Matching a set formation energy within crystals of space group P6_3/mcm that contain bismuth

Among 11 crystals of space group P6_3/mcm that contain bismuth, the search looks for a formation energy of -0.660 eV/atom, within 0.030 eV/atom. Each candidate receives its own calculation with PBE in VASP 6.6.1. Each candidate already has a calculated volume per atom from earlier work, listed here:

```
candidate,volume per atom (Å³)
Mn5CuBi3,18.5
Hf2Mn3CuBi3,20.0
Sc5MnBi3,22.9
Zr5Bi3P,22.5
Zr5Bi3Sb,23.6
Hf5FeBi3,22.0
Nd3MnBi5,29.3
La3MnBi5,30.3
Pr3MnBi5,29.8
Zr5Bi3As,22.7
Sm3VBi5,28.5
```

Among crystals of space group P6_3/mcm that contain bismuth, a larger volume per atom mostly goes with a lower formation energy, according to earlier results. The search uses this to choose candidates.

The first result, for Hf5FeBi3, is -0.127 eV/atom. That is too high, so the next candidate has a larger volume per atom: Sm3VBi5, with a volume per atom of 28.5 Å³. It gives -0.526 eV/atom. The value is too high, so Pr3MnBi5, with a larger volume per atom of 29.8 Å³, comes next and gives -0.548 eV/atom. Since the value lies above the target, the search picks La3MnBi5, whose volume per atom of 30.3 Å³ is larger. It gives -0.640 eV/atom. This crystal meets the target of -0.660 eV/atom, so no further candidate follows.